Matching a wanted band gap across crystals that contain lead

Calculations with PBE0@PBE in GPAW, one candidate at a time, look for a band gap of 3.38 eV within 0.10 eV among 13 crystals that contain lead. Prior structure relaxation: r2SCAN. Candidates and their known mean atomic mass:

```json
[
  {"candidate": "BaZr2PbO6", "structure": "Cm", "mean atomic mass (u)": 62.3},
  {"candidate": "CdPbS2", "structure": "P3m1", "mean atomic mass (u)": 95.9},
  {"candidate": "PbS", "structure": "rock salt", "mean atomic mass (u)": 119.6},
  {"candidate": "HfSnPb2O6", "structure": "P4/mmm", "mean atomic mass (u)": 80.8},
  {"candidate": "CdPb3Se4", "structure": "C2/m", "mean atomic mass (u)": 131.2},
  {"candidate": "RbPbI2Br", "structure": "Pmmm", "mean atomic mass (u)": 125.3},
  {"candidate": "Rb2GePbO4", "structure": "C2", "mean atomic mass (u)": 64.3},
  {"candidate": "ZrSnPb2O6", "structure": "P4/mmm", "mean atomic mass (u)": 72.0},
  {"candidate": "Zn3Pb3Te5Se", "structure": "P3m1", "mean atomic mass (u)": 127.9},
  {"candidate": "SrZr2PbO6", "structure": "P4/mmm", "mean atomic mass (u)": 57.3},
  {"candidate": "Nb2Pb4O9", "structure": "P-3m1", "mean atomic mass (u)": 77.2},
  {"candidate": "Al2SnPbO6", "structure": "I-42m", "mean atomic mass (u)": 47.6},
  {"candidate": "Pb3Te2Se", "structure": "P-3m1", "mean atomic mass (u)": 159.3}
]
```

For crystals that contain lead, earlier results link a higher mean atomic mass mostly to a smaller band gap. The choice of candidates follows this. Candidate 1 is CdPb3Se4, with a band gap of 1.78 eV. Below the target, so a lower mean atomic mass is tried next. HfSnPb2O6, at 80.8 u, gives 4.32 eV. By a straight line through the last two results, the target lies near a mean atomic mass of 99.5 u. CdPbS2, at 95.9 u, comes nearest and gives 2.55 eV. Search ended without a match after three runs. The results so far and the search rule place the wanted mean atomic mass between 80.8 u and 95.9 u, but no untried candidate falls in that range. Closest result: CdPbS2, with 2.55 eV.